## Worked example: which share of In replaced by Pd yields the wanted volume per atom for In2Au (antifluorite)

Our target is a volume per atom of 19.2 Å³ for In2Au (antifluorite), with a tolerance of 0.1 Å³. The quantity to vary is the share of In replaced by Pd. Calculations are done with rSCAN in VASP. Runs are possible only at the settings 0, 12.5, 50, 87.5 and 100 %.

A first calculation at 0 % yields 23.9 Å³. The first setting lies at the end of the range. Its value is too high. So the search continues on the one side that is left, with 12.5 %. This gives 23.0 Å³. The linear estimate is 65 %. Of the available settings, 50 % is nearest. It yields 20.8 Å³. A linear estimate from the last two runs gives about 77 %. The nearest setting we can use is 87.5 %. There the value is 19.4 Å³. The value moved toward the target without reaching it. So we go further, to 100 %. The result is 19.1 Å³. The value matches the target within the tolerance. The search is complete after five runs. If we interpolate between the runs, the exact value 19.2 Å³ lies at roughly 95.8 %.